# Matching a required maximum gap near the Fermi level within indium-doped crystals

Goal: among 9 indium-doped crystals, find one with a maximum gap near the Fermi level of 0.84 eV within 0.10 eV. The maximum gap near the Fermi level is computed with r2SCAN in the unnamed plane-wave code for one candidate after another.

Earlier calculations give the distance to the site's neighbours for each candidate, as follows.

```
candidate,crystal structure,defect,mean distance to neighbours (Å)
BeCd3Se2S2,Cmm2,"In-doped, cell of 32 atoms",2.631
MgMoO4,C2/m,"In-doped, cell of 24 atoms",2.141
MgWO4,P2/c,"In-doped, cell of 24 atoms",2.164
SrSiO3,C2/c,"In-doped, cell of 30 atoms",2.019
CdSiSnO5,C2/c,"In-doped, cell of 32 atoms",2.019
MnSiN2,Pna2_1,"In-doped, cell of 32 atoms",2.095
MgTe,R3m,"In-doped, cell of 42 atoms",2.989
ZnCu2GeS4,Pmn2_1,"In-doped, cell of 32 atoms",2.451
Mg2CdHgTe4,P3m1,"In-doped, cell of 32 atoms",2.915
```

Earlier results for indium-doped crystals show that those with a larger distance to the site's neighbours mostly have a smaller maximum gap near the Fermi level. This relation guides the choice among the candidates.

For In-doped CdSiSnO5, the first candidate, I get 2.04 eV. That is too high, so the next candidate should have a larger distance to the site's neighbours. I chose In-doped ZnCu2GeS4, whose distance to the site's neighbours is 2.451 Å. It gives 0.90 eV. The result meets the target value 0.84 eV, so this is the crystal I was looking for.